### Identifying a crystal with a target entropy at 298 K among crystals of the Cu3Au type that contain palladium

We sought, among 10 crystals of the Cu3Au type that contain palladium, a crystal with an entropy at 298 K of 37.4 J/(K·mol of atoms) to within 0.3 J/(K·mol of atoms). Candidates were calculated one after another with PBEsol using Quantum ESPRESSO. The mean atomic mass of each candidate is already known and is listed below.

```
candidate  mean atomic mass (u)
YPd3                      102.0
AuPd3                     129.1
ScPd3                      91.1
LaPd3                     114.5
TiPd3                      91.8
Au3Pd                     174.3
Pd3Pb                     131.6
Pd3Sn                     109.5
InPd3                     108.5
Cu3Pd                      74.3
```

The choice of candidates was guided by earlier results for crystals of the Cu3Au type that contain palladium, in which a higher mean atomic mass mostly goes with a higher entropy at 298 K. For InPd3, the first candidate, the calculation yields 38.2 J/(K·mol of atoms). With the value above the target, the search moved to YPd3, a crystal with a lower mean atomic mass (102.0 u), which gives 37.6 J/(K·mol of atoms). With the tolerance met, this crystal is identified as the one sought.